We look for an elastic constant C12 of 36 GPa, within 1 GPa, among 8 crystals with the rock-salt structure that contain germanium. Each candidate is calculated separately. The method is PBEsol, the program VASP 6.6.1. Below is the mean nearest-neighbour distance of each candidate, as found in earlier calculations.

```
candidate  mean nearest-neighbour distance (Å)
ZrGe                                      2.71
HfGe                                      2.68
NbGe                                      2.60
GeSb                                      2.87
GeSn                                      2.85
TiGe                                      2.57
SiGe                                      2.59
TaGe                                      2.60
```

Earlier results hold a useful hint for crystals with the rock-salt structure that contain germanium. Those with a larger mean nearest-neighbour distance tend to have a lower elastic constant C12. So the mean nearest-neighbour distance guides the search. We begin with TaGe and obtain 46 GPa. The value is above the target. Next comes ZrGe, whose mean nearest-neighbour distance is larger at 2.71 Å. The result is 36 GPa. This crystal meets the target of 36 GPa. The search ends after two runs.